For CoSi2 (fluorite), the biaxial strain in the (110) plane is sought at which the volume per atom equals 12.92 Å³ within a tolerance of 0.02 Å³. The calculations use PBEsol in GPAW. At settings other than 0, +1, +2 and +3 %, no runs could be done.

At 0 %, the first calculation yields 12.59 Å³.

It is known that stretching a crystal usually gives it more volume. With the current value too low, the search therefore moves to +2 %, where the result is 12.84 Å³.

By a linear estimate based on the last two runs, the target lies at about +2.6 %. The next run is therefore at +3 %, with the result 12.93 Å³.

The result therefore agrees with the target of 12.92 Å³ within the tolerance, and no further run is needed.